The goal is a Young's modulus of 394 GPa, within 9 GPa, among 10 crystals of three elements. The candidates are calculated one by one with MACE-MPA-0 in MACE.

We start from the volume per atom of each candidate, which earlier calculations provide, as shown in the following table.

| candidate | volume per atom (Å³) |
|---|---|
| Ta6As5P (P-62m) | 17.0 |
| FePdPt2 (Pmmm) | 14.9 |
| Ge4SnC (P2_1) | 20.3 |
| LaLuB8 (Pmc2_1) | 10.5 |
| TaNb2Ru9 (P-3m1) | 15.1 |
| La3Au3As4 (I-43d) | 24.3 |
| MgZn2Se3 (Imm2) | 24.9 |
| AlGa4Sb5 (Imm2) | 29.8 |
| TiCrC2 (P4/mmm) | 9.2 |
| BaEuAl8 (Cmmm) | 22.3 |

Among crystals of three elements, a larger volume per atom has mostly gone together with a lower Young's modulus in earlier results. We use this to choose the next candidate.

1. A first calculation for LaLuB8 gives a Young's modulus of 301 GPa.
2. Below target. A candidate with a smaller volume per atom is taken: TiCrC2, volume per atom = 9.2 Å³, giving 391 GPa.

With this result the search is complete, as this crystal is the one we set out to find.